The aim is the share of Ge replaced by C at which the mean nearest-neighbour distance of Si4Ge3Sn (P3m1) comes to 2.2790 Å, within 0.0200 Å. The runs use PBEsol in Quantum ESPRESSO. The accessible settings are limited to 0, 33.3, 66.7 and 100 %.

At 0 %, the first run yields 2.4117 Å. An extreme setting was tried first and returned a value above the target. The search continues on the one side left, with 33.3 %, which gives 2.2852 Å. This matches the target within the tolerance. The search ends here, after two runs.